The target for GeSn3Te4 (R3m) is a volume per atom of 30.8 Å³, within 0.1 Å³. The setting to find is the biaxial strain in the (10-10) plane, and PBEsol calculations in GPAW are used for it. Keep in mind that runs are restricted to -2.4, -1.2, 0, +1.2 and +2.4 %.

At -1.2 %, the result is 29.6 Å³. So far the result is too low. We know that stretching a crystal usually gives it more volume. That points to 0 %, which gives 30.0 Å³. Going by a straight line through the last two results, the target should be near +2.4 %. At +2.4 %, the nearest setting, we get 30.8 Å³. Close enough to the target of 30.8 Å³. The search ends after three runs.